**Share of Th replaced by Sc as a means of setting the volume per atom of Th (fcc)**

Using VASP 6.6.1 and r2SCAN, a series of runs was performed on Th (fcc) to locate the share of Th replaced by Sc at which its volume per atom equals 30.9 Å³ within 0.3 Å³. Calculations are available only at 0, 25, 50, 75 and 100 %.

A first calculation at 50 % gives a value of 28.6 Å³.

The result lies too low, and one run alone does not indicate the direction of change. A second calculation at 25 % yields 30.8 Å³.

As this lies within the tolerance around the target value, 30.9 Å³, the search stops here after two runs.